I am looking for the biaxial strain in the (0001) plane at which the mean nearest-neighbour distance of Al2GaAs2P (P3m1) comes to 2.394 Å (within 0.002 Å), using PBEsol in VASP. For this question I am limited to the settings -3.6, -2.4, -1.2 and 0 %, and I cannot place runs between them.

At 0 % I get 2.407 Å. The value so far was too high. Since stretching a crystal usually moves its atoms apart, I moved to -1.2 %, on the side this points to, and obtained 2.394 Å. This result lies within the tolerance, and I ended the search at this point.